## Finding a crystal with a chosen minimum direct gap among crystals that contain selenium

To find which of 14 crystals that contain selenium has a minimum direct gap of 0.79 eV within 0.08 eV, I calculated the minimum direct gap for one candidate at a time with PBE+D3(BJ) in CP2K 2026.2. Before these calculations, the structures had been relaxed with a different method, PBE.

Here are the candidates with their mean atomic mass, which is known beforehand.

| candidate | structure | mean atomic mass (u) |
|---|---|---|
| Zn5TeSe2S2 | I-4m2 | 68 |
| Mg6SeS5 | P3m1 | 32 |
| Bi2Se3 | Pnma | 131 |
| Cd3SeS2 | P3m1 | 80 |
| Cd6SeS5 | P3m1 | 76 |
| CdPb4Se5 | I-4m2 | 134 |
| Mg3SeS2 | P3m1 | 36 |
| Cd3Pb3Te4Se2 | P3m1 | 136 |
| Cd8Te3SeS4 | P3m1 | 93 |
| ZnCdTeSe | P3m1 | 96 |
| In2CdSe4 | I-42m | 94 |
| Mg3TeSeS | P3m1 | 52 |
| ZnCdSe2 | P3m1 | 84 |
| Ag3AsSe3 | R3c | 91 |

For crystals that contain selenium, previous results suggest that the mean atomic mass and the minimum direct gap tend to move in opposite directions. So a candidate with a higher mean atomic mass is likely to have a smaller minimum direct gap.

I started with Mg6SeS5, which gives 2.66 eV. The result is above the target, so I moved to a crystal with a higher mean atomic mass, namely Bi2Se3 (131 u). That gives 0.95 eV. We are above the target, so I chose Cd3Pb3Te4Se2, which has a higher mean atomic mass (136 u). The calculation gives 0.53 eV. We are below the target, so I chose CdPb4Se5, which has a lower mean atomic mass (134 u). The calculation gives 0.73 eV. So this crystal is the one, found after four runs.